Which of the crystals that contain aluminium reaches a target volume per atom

The aim is to find, among 11 crystals that contain aluminium, a crystal with a volume per atom of 15.7 Å³ within 0.3 Å³. Candidates are calculated one after another with SevenNet-l3i5 in SevenNet 0.13.0.

Already available for all candidates is the mean atomic mass, shown in the table.

```json
[
  {"candidate": "ZnAl6SnN8", "structure": "Pm", "mean atomic mass (u)": 28.6},
  {"candidate": "YAlGa2N4", "structure": "P-42m", "mean atomic mass (u)": 38.9},
  {"candidate": "AlCoO3", "structure": "R-3", "mean atomic mass (u)": 26.8},
  {"candidate": "AlBBiAs", "structure": "P3m1", "mean atomic mass (u)": 80.4},
  {"candidate": "HfNbAlC", "structure": "P-6m2", "mean atomic mass (u)": 77.6},
  {"candidate": "Sr4Al6O13", "structure": "I-43m", "mean atomic mass (u)": 31.3},
  {"candidate": "NbAlO4", "structure": "I4_1/a", "mean atomic mass (u)": 30.6},
  {"candidate": "YSc2AlO6", "structure": "P-6m2", "mean atomic mass (u)": 30.2},
  {"candidate": "AlB5N6", "structure": "P31m", "mean atomic mass (u)": 13.8},
  {"candidate": "Al5CuW2", "structure": "P4/mmm", "mean atomic mass (u)": 70.8},
  {"candidate": "Sr2AlBiO6", "structure": "Fm-3m", "mean atomic mass (u)": 50.7}
]
```

Earlier results for crystals that contain aluminium show that those with a higher mean atomic mass mostly have a larger volume per atom. This guides the choice of candidates. The first candidate is AlCoO3, and its volume per atom comes out as 8.8 Å³. The result lies below the target. The next candidate therefore has a higher mean atomic mass: Al5CuW2, at 70.8 u, which gives 14.7 Å³. A linear estimate from the last two results places the target near a mean atomic mass of 78.3 u. The closest remaining candidate is HfNbAlC (77.6 u), which yields 15.8 Å³. That matches the target of 15.7 Å³, so this is the crystal that was sought.